Tuning the volume per atom of SiGe (Pmma) by strain along [001] under uniaxial stress

Which strain along [001] under uniaxial stress gives SiGe (Pmma) a volume per atom of 22.20 Å³ within 0.02 Å³? Calculations with PBE in Quantum ESPRESSO 7.5 answer this. The accessible settings are limited to 0, +1.2, +2.4 and +3.6 %.

At 0 %, the first calculation yields 21.93 Å³. The value so far is too low. Since stretching a crystal usually gives it more volume, the next run uses +1.2 %, which gives 22.06 Å³. A straight line through the two latest results crosses the target at roughly +2.5 %. With +2.4 % as the nearest available setting, the run gives 22.19 Å³. The tolerance is met, and the search concludes.